## The band gap of GaInO3 (R3c) as a function of biaxial strain in the (11-20) plane

To pin down the biaxial strain in the (11-20) plane at which GaInO3 (R3c) had a band gap of 1.44 eV, within 0.02 eV, a series of PW91 runs was made in SIESTA. Only a fixed set of settings was available for the simulations: -3, -1.5, 0, +1.5 and +3 %.

The first run, at +3 %, gave 0.99 eV. The first run had used the setting at one end of the range, and its value came out too low. That left only settings on one side, so the next run used 0 %, which gave 1.24 eV. Fitting a straight line to the last two runs gave an estimate of about -2.4 %. The closest available setting was -3 %, and it yielded 1.43 eV. With that, the target of 1.44 eV was met, and the search stopped.